Among 13 crystals that contain phosphorus, a crystal is sought whose density is 3.91 g/cm³ ± 0.20 g/cm³. Candidates are calculated one by one with PBE in Quantum ESPRESSO 7.5. Values of mean atomic mass, already known for all candidates, are as follows.

```
candidate          mean atomic mass (u)
TaNbP2 (P1)                          84
GaInAsP (Pmm2)                       73
GaIn7As4P4 (Pmm2)                    81
B3SbP2 (P3m1)                        36
Al2In2AsP3 (R3m)                     56
MgRhP2 (R3m)                         47
Au4SnPbP4 (Amm2)                    124
GaAlP2 (Pmn2_1)                      40
In3PN2 (Cm)                          67
Ga4P3N (P-43m)                       48
In3AsP2 (I-4m2)                      80
GaIn5P6 (P3m1)                       69
InB5P6 (Cm)                          30
```

In earlier results for crystals that contain phosphorus, the density mostly rises with the mean atomic mass: a higher mean atomic mass goes with a higher density. The candidates are chosen accordingly. Starting with GaIn5P6, the calculated density is 4.51 g/cm³. Since the value lies above the target, Al2In2AsP3 is chosen for its lower mean atomic mass of 56 u. It yields 3.87 g/cm³. This is the crystal sought. The search is complete after two runs.